We look for the biaxial strain in the (001) plane that gives AlAgSe2 (I-42d) an in-plane stress of -0.258 GPa, within 0.050 GPa, using r2SCAN calculations in VASP. For this exercise, the available settings are limited to -1, -0.5, +0.5 and +1 %.

The first run, at +0.5 %, gives 0.258 GPa. So far the result is too high, and it is known that more stretching needs more tensile stress. The search therefore continues with -1 % and obtains -0.555 GPa. Drawing a straight line through the last two results gives an estimate of about -0.45 %. We run at -0.5 %, the nearest available setting, and get -0.275 GPa. The target of -0.258 GPa is now met within the tolerance, and the search is complete.